# Selecting from crystals with the Heusler structure by Young's modulus

The aim is to find, among 8 crystals with the Heusler structure, a crystal whose Young's modulus is 252.35 GPa to within 9.00 GPa. Candidates are calculated one after another using MACE-MPA-0 in MACE. Earlier calculations provide the mean nearest-neighbour distance for every candidate, as given in the following table.

```
candidate  mean nearest-neighbour distance (Å)
VAlFe2                                   2.479
LiGa2Ag                                  2.797
FeCo2Si                                  2.431
Al2CuRh                                  2.585
MgCdAg2                                  2.905
TbZn2Ga                                  2.877
GaFeCo2                                  2.484
LiMg2Ag                                  2.889
```

For crystals with the Heusler structure, previous results indicate that the Young's modulus is mostly lower where the mean nearest-neighbour distance is larger. The choice of candidates is guided accordingly. LiGa2Ag is calculated first. Its Young's modulus is 25.58 GPa. Since the value falls short of the target, the next candidate has a smaller mean nearest-neighbour distance. This is VAlFe2 (2.479 Å), which yields 325.12 GPa. On a linear estimate from the last two results, a mean nearest-neighbour distance of roughly 2.556 Å is required. The nearest remaining candidate is Al2CuRh, at 2.585 Å, which yields 127.52 GPa. The straight line through the two most recent results reaches the target near a mean nearest-neighbour distance of 2.518 Å. GaFeCo2, with 2.484 Å, is the closest candidate left. Its result is 248.40 GPa. This is the crystal that was sought, and the search ends here.